Out of 12 crystals that contain nitrogen, one with a band gap of 0.672 eV is sought, within 0.100 eV. Each candidate is calculated in turn with r2SCAN in GPAW.

The table below gives the mean atomic mass of each candidate, known in advance.

```json
[
  {"candidate": "TaVN2", "structure": "Pmm2", "mean atomic mass (u)": 64.98},
  {"candidate": "AlGa2N3", "structure": "P6_3mc", "mean atomic mass (u)": 34.74},
  {"candidate": "AuSi2N3", "structure": "Cmc2_1", "mean atomic mass (u)": 49.19},
  {"candidate": "AlIn5N6", "structure": "P2/m", "mean atomic mass (u)": 57.09},
  {"candidate": "HfMoCN", "structure": "P-6", "mean atomic mass (u)": 75.11},
  {"candidate": "YScN2", "structure": "C2", "mean atomic mass (u)": 40.47},
  {"candidate": "ZrV3CN3", "structure": "Amm2", "mean atomic mass (u)": 37.26},
  {"candidate": "ZrNb2MoN4", "structure": "P3m1", "mean atomic mass (u)": 53.63},
  {"candidate": "CaCN2", "structure": "P6_3/mmc", "mean atomic mass (u)": 20.03},
  {"candidate": "YSc5N6", "structure": "Cmmm", "mean atomic mass (u)": 33.14},
  {"candidate": "CaCd2C3N6", "structure": "C2/m", "mean atomic mass (u)": 32.08},
  {"candidate": "Sc5InN6", "structure": "Cmmm", "mean atomic mass (u)": 35.30}
]
```

In crystals that contain nitrogen, as earlier results show, the band gap mostly falls as the mean atomic mass rises: a higher mean atomic mass goes with a smaller band gap. This guides the search.

1. ZrV3CN3 is calculated first. The result is 0.000 eV.
2. Since the value is too low, CaCd2C3N6 is chosen next for its lower mean atomic mass, 32.08 u. It gives 3.045 eV.
3. A straight line through the last two results reaches the target at a mean atomic mass near 36.12 u. Next is Sc5InN6, closest at 35.30 u, which gives 0.741 eV.

With 0.741 eV, Sc5InN6 meets the target. In total, three runs were made.